This workflow searches 12 films that contain aluminium for a work function of 4.248 eV, accepting results within 0.040 eV. Each candidate is calculated in turn with PBEsol in Quantum ESPRESSO 7.5. The candidates and their mean nearest-neighbour distance, as found in earlier calculations, are as follows.

\begin{tabular}{lrrr}
\hline
candidate & crystal structure & film & mean nearest-neighbour distance (Å) \\
\hline
NbAl3(100) & I4/mmm & 3.8 Å & 2.637 \\
Ti2AlCo4Ag(100) & Cmmm & 9.1 Å & 2.439 \\
Al4In2Cu3(110) & – & 12 Å, In at the surface & 2.483 \\
La5Al3Ge5Sn2(110) & – & 8 Å, Sn at the surface & 2.696 \\
Al2Pt(111) & antifluorite & 10.2 Å & 2.515 \\
Al2NiAg(11-20) & R-3m & 7.0 Å & 2.493 \\
ScTaAl2(100) & Pmn2\_1 & 5.7 Å & 2.706 \\
TiAlRu2(110) & Heusler & 4.3 Å & 2.469 \\
Al2CoNi(110) & P4/mmm & 8.0 Å & 2.416 \\
AlAu2Sn(11-20) & P-6m2 & 6.1 Å & 2.637 \\
MnAlGe(100) & P4/nmm & 7.7 Å & 2.477 \\
Al2CoCu(100) & Pmn2\_1 & 8.3 Å & 2.412 \\
\hline
\end{tabular}

Among films that contain aluminium, a larger mean nearest-neighbour distance has mostly gone with a smaller work function in earlier results. The search uses this to decide which candidate to try.

The search starts with Al4In2Cu3(110). Its work function comes out at 4.314 eV. Too high. The next choice is Al2Pt(111), whose mean nearest-neighbour distance of 2.515 Å is larger, and it yields 4.270 eV. That matches the target within the tolerance, and the search stops.